This search looks for the biaxial strain in the plane normal to [111] that brings the pressure of InSb (zinc blende) to 0.8 GPa, with a tolerance of 0.1 GPa, using LDA calculations run in the unnamed code. The calculations are restricted to the following settings: -2.5, -1.67, -1.25, -0.83, -0.42, +0.42, +0.83, +1.25, +2.08 and +2.5 %.

At -1.67 %, the starting point, the result is 1.1 GPa. With the value too high, the choice of the next setting follows from the fact that stretching a crystal lowers the pressure in it. Accordingly, -0.42 % is tried next, and it yields 0.3 GPa. Drawing a straight line through the two most recent points gives roughly -1.20 % for the target. The closest setting we can use is -1.25 %, and it yields 0.8 GPa. This is within the tolerance, and the search ends with three runs in total.